Which pressure gives MgSnO2 (P4mm) the effective hole mass we want?

Here the task is to tune the pressure until the effective hole mass of MgSnO2 (P4mm) is 0.818 mₑ, within 0.050 mₑ. The runs are done with LDA in Quantum ESPRESSO 7.5. The crystal structures had been relaxed with PBE+D3(BJ) before these calculations. You can only run the calculation at the following settings: 0, 2, 4 and 6 GPa.

Starting at 0 GPa, we obtain 1.608 mₑ.

With 2 GPa, the next run gives 0.843 mₑ. This is the only direction left, because the first run used the last setting at one end of the range and its value was too high.

The result is within the tolerance, and the search is finished after two runs.